Volume per atom of ZnCu (CsCl type) as a function of isotropic strain

Target: a volume per atom of 12.06 Å³ (tolerance 0.07 Å³) for ZnCu (CsCl type), adjusted through the isotropic strain. Method: PBE, the unnamed code. Calculations are available only at -3, -2.5, -2, -1.5, -1, -0.5, 0, +0.5, +1, +1.5, +2, +2.5 and +3 %.

A first run was made at 0 %. It gives 13.02 Å³. The result is too high. The side of the next step is fixed by the fact that a stretched lattice has more volume per atom, and the run at −2 % gave 12.26 Å³.

The last two results, connected by a straight line, meet the target at about −2.53 %. At −2.5 %, the closest available setting, the result is 12.07 Å³. The result agrees with the target of 12.06 Å³ within the tolerance, so no further runs were made.